The goal is to find the biaxial strain in the (0001) plane at which the band gap of AlBN2 (P3m1) comes to 4.15 eV, give or take 0.02 eV. The tool for this is LDA, run in FLEUR. The crystal structures were relaxed beforehand with PBEsol. The calculations could be run only at -0.75, 0, +0.75 and +1.5 %.

The first run, at −0.75 %, gives 3.94 eV. The first result, from an end of the range, was too low. All remaining settings lie on one side of it. The next choice is +0.75 %. That run returns 4.16 eV. That counts as a match for 4.15 eV. The search stops after two runs. Between the runs, an interpolation puts exactly 4.15 eV at about +0.682 %.